Goal: which of 9 point defects in crystals that contain nitrogen has a maximum gap near the Fermi level of 1.5 eV, within 0.1 eV? Maximum gap near the Fermi level calculated one candidate at a time, with WC in SIESTA.

Known from earlier runs: the distance to the site's neighbours of each candidate. See the table.

```
candidate,crystal structure,defect,mean distance to neighbours (Å)
La3Si2N3O4,Immm,25% F,2.67
H4NF,P6_3mc,"C-doped, cell of 36 atoms",1.23
Al2Ga2InN5,R3m,6.67% O,2.04
Sr2NCl,R-3m,"C-doped, +1% biaxial strain in the (0001) plane, cell of 28 atoms",2.68
ZrBrN,–,"C-doped, sheet, cell of 24 atoms",2.17
ScAl2InN4,R-3m,12.5% Si,2.01
NaCNO,R3m,"P-doped, cell of 32 atoms",1.61
GaN,zinc blende,"Sb-doped, cell of 32 atoms",2.24
Si3N4,P6_3/m,12.5% C,1.81
```

Earlier results on point defects in crystals that contain nitrogen: as the distance to the site's neighbours rises, the maximum gap near the Fermi level mostly falls. A larger distance to the site's neighbours usually means a smaller maximum gap near the Fermi level. This guides which candidate to try. Run 1 is C-doped H4NF. Its maximum gap near the Fermi level comes out at 3.9 eV. Too high. Next comes C-doped ZrBrN, whose distance to the site's neighbours is larger at 2.17 Å. Its result is 1.5 eV. This crystal is the one we wanted. Search done after two runs.